# Pressure as a control on the minimum optical phonon frequency of Si3Ge2SnN8 (Pm)

Using PBEsol in the unnamed code, we look for the pressure that brings the minimum optical phonon frequency of Si3Ge2SnN8 (Pm) to 67 cm⁻¹, within 2 cm⁻¹. We restrict the search to 0, 5, 10 and 15 GPa, since these are the only settings at which a run is possible.

A first calculation at 0 GPa gives 84 cm⁻¹. Our first choice is the setting at one end of the range, and the result is too high. Only one side is left to search. We continue with 5 GPa, which gives 78 cm⁻¹.

The last two runs, joined by a straight line, put the target at about 14.2 GPa. We take 15 GPa as the nearest setting and find 44 cm⁻¹. A straight line through the last two runs reaches the target at about 8.2 GPa. The nearest available setting is 10 GPa, which gives 68 cm⁻¹. That value lies close enough to the target, 67 cm⁻¹, and we stop after four runs.